The longitudinal speed of sound of AlGa2Sb2As (Cm) should come to 3.98 km/s, within 0.02 km/s. The question is which share of Ga replaced by In achieves this, and MACE-MPA-0 calculations in MACE settle it. Runs were possible at a fixed set of values, namely 0, 25, 50 and 75 %.

The first run, at 50 %, gives 4.09 km/s. The value is too high. One run cannot tell us the direction, so we try 25 % next. The result is 4.20 km/s. By a linear estimate, the target lies near 75 %. The next run uses the closest setting, 75 %. It returns 3.97 km/s. This meets the target closely enough, and the search ends.